The goal is to find the pressure at which the volume per atom for ZrHf3N4 (Cmmm) comes to 11.60 Å³, within 0.01 Å³. I ran PET-MAD-S 1.6 calculations in UPET at several settings. The calculations can only be done at 0, 1.5, 3 and 6 GPa. Any answer has to come from that set.

At 0 GPa, the first calculation comes out at 11.76 Å³. The current value is too high, and pressure lowers the volume per atom. That makes 1.5 GPa the sensible next step. It gave 11.68 Å³. The linear estimate from the last two runs is about 3.0 GPa. I used the nearest available setting, 3 GPa, and got 11.61 Å³. This one is inside the tolerance, which ends the search.